Using PET-OMat-S in UPET, the bulk modulus is calculated for one candidate after another, in order to find which of 10 crystals that contain arsenic reaches 63.4 GPa within 0.9 GPa.

Earlier calculations give the following values of mean nearest-neighbour distance for the candidates.

| candidate | structure | mean nearest-neighbour distance (Å) |
|---|---|---|
| Al3In3As5P | P3m1 | 2.5067 |
| Cs4Sb3AsP2 | Cm | 3.0105 |
| GaAlAs2 | P3m1 | 2.4837 |
| Al5As3P2 | Imm2 | 2.4165 |
| AlIn2AsP2 | P3m1 | 2.5189 |
| Mg2ZnAs2 | P-4m2 | 2.6122 |
| Ga3InSbAs3 | Pmm2 | 2.5478 |
| Ga3InAs2N2 | P3m1 | 2.1947 |
| Co8As3P | Pm | 2.2611 |
| Al8SbAs7 | Pm | 2.4923 |

Among crystals that contain arsenic, the bulk modulus has in earlier results mostly fallen as the mean nearest-neighbour distance rises, and the search is guided accordingly. The first candidate is Mg2ZnAs2, whose bulk modulus comes out as 60.8 GPa. To raise the result, the search moves to a smaller mean nearest-neighbour distance: Ga3InSbAs3, with 2.5478 Å, gives 51.3 GPa. Against the rule of thumb, the result for Ga3InSbAs3 lies further from the target. Evidently the mean nearest-neighbour distance does not account for everything, and the search goes on. As the value falls short of the target, the next candidate should have a smaller mean nearest-neighbour distance. This is GaAlAs2, at 2.4837 Å, which gives 63.1 GPa. The result matches the target of 63.4 GPa within the tolerance, so this crystal is the one looked for, found after three runs.